This report follows a search among 9 point defects in crystals that contain tin. The target is a change in volume per atom of -1.46 % within 0.10 %, and we calculate each candidate with PBE+D3(BJ) in VASP.

The table shows the distance to the site's neighbours of every candidate, taken from earlier calculations.

<table>
<tr><th>candidate</th><th>crystal structure</th><th>defect</th><th>mean distance to neighbours (Å)</th></tr>
<tr><td>ZrSnTe2S2</td><td>P3m1</td><td>La-doped, cell of 24 atoms</td><td>2.726</td></tr>
<tr><td>SnSeS</td><td>C2/m</td><td>12.5% Nb</td><td>2.571</td></tr>
<tr><td>HfSnS4</td><td>P3m1</td><td>6.25% P</td><td>2.619</td></tr>
<tr><td>HfSn3SeS7</td><td>Pm</td><td>Al-doped, cell of 24 atoms</td><td>2.482</td></tr>
<tr><td>Sn3Se4S2</td><td>P3m1</td><td>25% Cl</td><td>2.848</td></tr>
<tr><td>Ge2Sn</td><td>P3m1</td><td>As-doped, cell of 24 atoms</td><td>2.639</td></tr>
<tr><td>ZrSnSe4</td><td>P2/m</td><td>I-doped, cell of 24 atoms</td><td>3.038</td></tr>
<tr><td>ReSnS4</td><td>P-6m2</td><td>Se-doped, cell of 24 atoms</td><td>2.578</td></tr>
<tr><td>Ti2Sn2SeS7</td><td>P3m1</td><td>Bi-doped, cell of 36 atoms</td><td>2.688</td></tr>
</table>

Earlier results for point defects in crystals that contain tin show that those with a larger distance to the site's neighbours mostly have a larger change in volume per atom, and this guides the choice. The first candidate is I-doped ZrSnSe4, and its change in volume per atom comes out at 3.95 %. Too high. We therefore turn to SnSeS with 12.5% Nb, whose distance to the site's neighbours is smaller at 2.571 Å, and obtain -1.39 %. With this result the crystal matches -1.46 %, and the search stops after two runs.